Problem: at which share of P replaced by C does the lattice parameter c of WP2 (Cmc2_1) reach 4.908 Å, to within 0.005 Å? This is answered by calculations with PBEsol in the unnamed code. We may carry out runs at 0, 4.17, 6.25 and 12.5 % and at no intermediate or additional settings.

Run 1 at 0 %: 4.953 Å. The first run, at the outermost setting, gave a value that is too high. With that, the search can only move in one direction. Next comes 4.17 %, with a result of 4.923 Å. A linear estimate from the last two runs puts the target near 6.3 %. We take the closest setting, 6.25 %, and obtain 4.908 Å. That is close enough to the target, so we stop here.